### Tuning the volume per atom of TiWO5 (Amm2) by biaxial strain in the (100) plane

We search for the biaxial strain in the (100) plane that brings the volume per atom of TiWO5 (Amm2) to 12.478 Å³ ± 0.030 Å³, using LDA in SIESTA. Runs are restricted to -0.75, 0, +0.75 and +1.5 %, with no intermediate settings possible.

The search begins at 0 %, with a result of 12.647 Å³. Because stretching a crystal usually gives it more volume, a value that is too high points to -0.75 % as the next setting. That run gives 12.471 Å³.

This is within the tolerance, so the search ends after two runs. The interpolated setting for exactly 12.478 Å³ is about -0.720 %.